It was to be found at which share of Ga replaced by Al the density of HfZn3Ga3 (R-3m) comes to 6.1 g/cm³, within 0.1 g/cm³. For this, calculations were run with HSEsol in the unnamed code. The answer has to be looked for among 0, 33.3, 66.7 and 100 %, since runs are possible at these settings only.

The search was started at 66.7 %, where 6.7 g/cm³ was obtained.

Too high a value was obtained, and one run does not show which way to go. A second run at 100 % gave 6.1 g/cm³. This lies within the tolerance, and the search was stopped after two runs.